Goal for MgZnIn4O8 (F-43m): find the pressure at which its lattice parameter a reaches 8.933 Å, within 0.009 Å. We calculate this with PBE in VASP. The available settings are limited to 0, 3, 6 and 9 GPa, and the answer must be sought among these.

We started at 0 GPa and got 9.053 Å. 3 GPa is the next setting to try, since the current value is too high and pressure usually shortens the lattice parameters. It comes out at 8.988 Å. Going by a linear estimate, about 5.5 GPa. The nearest setting is 6 GPa, giving 8.930 Å. This falls within the tolerance of the target, and the search ends after three runs.